Finding the strain along [11-20] under uniaxial stress that gives AlIn2Sb3 (P3m1) a chosen volume per atom

At which strain along [11-20] under uniaxial stress does the volume per atom of AlIn2Sb3 (P3m1) come to 31.17 Å³, within 0.03 Å³? This is answered with LDA in GPAW. The available runs are limited to -2, -1, 0, +1 and +2 %.

The first setting is 0 %. It gives 31.45 Å³.

The next run uses -1 % and gives 31.31 Å³. This choice follows from the last result, which was too high, and from the fact that stretching a crystal usually gives it more volume.

A linear estimate from the last two runs puts the target near -2.0 %. The closest available setting is -2 %, which gives 31.17 Å³.

With this, the target is reached. Three runs were needed in total.